Sought is the strain along [010] under uniaxial stress at which W5Mo2 (Fmmm) has a density of 16.497 g/cm³, within 0.010 g/cm³. Calculations with MACE-MPA-0 in MACE 0.3.16 are used. Only 0, +1.2, +2.4 and +3.6 % are supported as settings for new runs.

A first run is made at 0 %, giving 16.562 g/cm³. It is known that stretching a crystal usually lowers its density. With the current value too high, +2.4 % was therefore chosen next, and 16.410 g/cm³ was obtained. The linear estimate based on the last two runs is +1.0 %. Taking the nearest available setting, +1.2 %, yields 16.490 g/cm³. This is within the tolerance, and the search ends.